# Search for the biaxial strain in the (111) plane at which NaBr (rock salt) reaches a target minimum direct gap

Which biaxial strain in the (111) plane gives NaBr (rock salt) a minimum direct gap of 4.89 eV, within 0.01 eV? This is determined with r2SCAN in GPAW. Calculations can be run at 0, +1, +2 and +3 % only.

At 0 % the result is 4.98 eV.

The result of the first run, made at an end of the range, is too high. Only settings on one side are left, and +1 % comes next, giving 4.89 eV. That is close enough to the target, so the search stops here.